The aim is to find the biaxial strain in the (0001) plane at which the in-plane stress of AlGaB2N4 (P3m1) reaches -4.551 GPa, within 0.900 GPa. Calculations with PBEsol in VASP 6.6.1 are used to answer this. Only the settings -1.5, -0.75, +0.75 and +1.5 % were available for the runs.

The first run, at +1.5 %, gives 8.072 GPa. At this point the result is too high. It is known that more stretching needs more tensile stress. This points the search toward +0.75 %, where the value is 4.165 GPa.

A linear estimate from the last two results places the target near -0.92 %, so the next run is at -0.75 %, the closest available setting. It yields -4.434 GPa. This is within the tolerance of the target, so the search ends here.